We want the pressure at which Si5SnC6 (P3m1) has a mean nearest-neighbour distance of 1.8735 Å. A tolerance of 0.0020 Å is allowed. The runs use PBEsol in VASP 6.6.1. Runs are possible only at 0, 5, 10 and 15 GPa.

We start at 0 GPa. The result is 1.8992 Å. The value so far is too high. Since pressure usually brings the atoms closer together, the next setting is 5 GPa. It gives 1.8853 Å.

From the last two runs, a linear estimate gives about 9.2 GPa. The closest setting we can use is 10 GPa. This gives 1.8726 Å. The tolerance is met, and no further run is needed.